Which of 10 crystals of space group Pmma has a transverse speed of sound of 2.123 km/s, within 0.060 km/s? The transverse speed of sound is calculated for one candidate at a time, with MACE-MPA-0 in MACE 0.3.16.

Earlier calculations provide the volume per atom of every candidate. The values are shown below.

| candidate | volume per atom (Å³) |
|---|---|
| MgCd | 21.51 |
| ZnCdSnO4 | 13.38 |
| Y2MnCo2Ni | 15.82 |
| CuRh | 13.21 |
| TiCu | 14.41 |
| MnFe3 | 11.40 |
| MgZnSnO4 | 12.03 |
| TaVB4 | 8.49 |
| PdPt3SiGe | 15.26 |
| CoPt | 13.47 |

Earlier results for crystals of space group Pmma show that those with a larger volume per atom mostly have a lower transverse speed of sound. This was used to guide the choice of candidates. First, ZnCdSnO4 is calculated, giving a transverse speed of sound of 2.674 km/s. Since the value is too high, a candidate with a larger volume per atom is chosen. PdPt3SiGe (15.26 Å³) gives 1.166 km/s. The straight line through the two latest results indicates a volume per atom of about 14.07 Å³. Among those left, TiCu, at 14.41 Å³, is nearest. It yields 2.153 km/s. The target 2.123 km/s is thereby met, so this crystal was taken as the one looked for.